The aim was a band gap of 2.41 eV for Ge3N4 (P31c), with a tolerance of 0.01 eV, reached by varying the strain along [1-100] under uniaxial stress. All runs were done in GPAW at the PBEsol level. Runs were available for -2.25, -1.5, -0.75 and 0 %, and only for these.

The search began at 0 %, which gave 2.27 eV. The first run used a setting at one end of the range and gave a value that was too low. The search therefore moved to the only side left and tried -0.75 %, which gave 2.32 eV. The straight line through the last two points crossed the target at about -2.10 %. At -2.25 %, the nearest setting, the result was 2.41 eV. Since this met the target within the tolerance, the search was complete after three runs.